Target: a density of 6.391 g/cm³ (within 0.020 g/cm³) for WMo3TeS7 (P3m1). The biaxial strain in the (0001) plane is varied and each setting is calculated with MACE-MPA-0+D3(BJ) in MACE. The entries for this crystal cover -2, -1, 0, +1 and +2 % and no other settings.

First run: +1 %, giving 6.080 g/cm³. The current result is too low, and stretching a crystal usually lowers its density. The search therefore moves to −1 %. This gives 6.285 g/cm³. A straight line through the last two runs reaches the target at about −2.0 %. The nearest available setting, −2 %, gives 6.392 g/cm³. With this run the target of 6.391 g/cm³ is reached within the tolerance, after three runs in all.